### Which of the crystals of space group Pm has the wanted minimum direct gap

Among 13 crystals of space group Pm, we look for a minimum direct gap of 1.307 eV, within 0.100 eV. Calculations with PBE in Quantum ESPRESSO 7.5 handle one candidate at a time.

Each candidate's mean nearest-neighbour distance is already known from past calculations. The table gathers them in one place.

| candidate | mean nearest-neighbour distance (Å) |
|---|---|
| Sc3GaN4 | 2.0771 |
| HfGe5N8 | 1.8675 |
| KAgH2O2 | 1.4771 |
| ScAl7N8 | 1.9105 |
| YAl2InN4 | 1.9737 |
| ZrHfSi2O8 | 1.8728 |
| Ga3InN4 | 1.9852 |
| BeCd2HgS4 | 2.3446 |
| Li2H2SO | 1.4246 |
| Si2GeSnO8 | 1.8507 |
| ZrHfTi2S8 | 2.4923 |
| Y3Sc4InN8 | 2.2850 |
| Na2H2SO | 1.5525 |

The choice of candidates draws on a trend seen in crystals of space group Pm. There, a larger mean nearest-neighbour distance mostly goes with a smaller minimum direct gap.

We start with Li2H2SO. The calculation gives 3.516 eV. This is above the target. A candidate with a larger mean nearest-neighbour distance should help, and Sc3GaN4 has one, at 2.0771 Å. Its result is 1.366 eV. That makes this crystal the answer. It took two runs to find it.